I tried to identify which of 12 crystals with the wurtzite structure has a volume per atom matching 20.683 Å³ within 0.700 Å³. For this I ran PET-OMat-S+D3(BJ) calculations in UPET, one candidate at a time.

The table below lists the mean atomic mass of each candidate, which was already known.

| candidate | mean atomic mass (u) |
|---|---|
| GaN | 42 |
| ZnS | 49 |
| AlAs | 51 |
| ZnO | 41 |
| MgS | 28 |
| BeO | 13 |
| GaP | 50 |
| ZnSe | 72 |
| MgTe | 76 |
| ZnTe | 96 |
| InP | 73 |
| AlP | 29 |

Since earlier results for crystals with the wurtzite structure show that a higher mean atomic mass mostly means a larger volume per atom, I used the mean atomic mass to decide where to look next. I started with ZnS, which gave 19.478 Å³. This was too low, so I chose a crystal with a higher mean atomic mass next: AlAs, whose mean atomic mass is 51 u. It gave 22.755 Å³. Since the result was above the target, I moved to a lower mean atomic mass and tried GaP (50 u), which gave 20.201 Å³. So this is the crystal I was searching for, and I stopped at this point.